Matching a required volume per atom within a set of crystals of three elements

Calculations with MACE-MPA-0 in MACE were run on one candidate at a time to find which of 11 crystals of three elements had a volume per atom of 13.6 Å³, within 0.2 Å³.

Each candidate is listed below with its mean atomic mass, which was known before the search.

| candidate | structure | mean atomic mass (u) |
|---|---|---|
| Ca2As2O7 | C2/m | 31.09 |
| NdAgO2 | I4_1/amd | 71.03 |
| GaPd4Ge | P-6m2 | 94.67 |
| MgSn3Se4 | Pm-3m | 87.04 |
| Al4CoIr | P4/mmm | 59.85 |
| Al3InN4 | Pm | 31.47 |
| CoWMo2 | C2/m | 108.67 |
| Ni2SiO4 | spinel | 29.92 |
| Zn5Cd2O7 | R3m | 47.41 |
| MgAg6O4 | P6_3mc | 66.87 |
| KNiF3 | I4/mcm | 30.96 |

In earlier results for crystals of three elements, a larger volume per atom was mostly found where the mean atomic mass was higher. This trend guided the search. For the first candidate, Ca2As2O7, the calculated volume per atom was 15.0 Å³. Since the last result exceeded the target, Ni2SiO4 was tried next, as its mean atomic mass of 29.92 u was lower. It gave 9.6 Å³. To bring the value up toward the target, KNiF3 was taken next for its higher mean atomic mass of 30.96 u. The result was 13.5 Å³. Its result lay close enough to the target of 13.6 Å³, so this was the crystal that was looked for.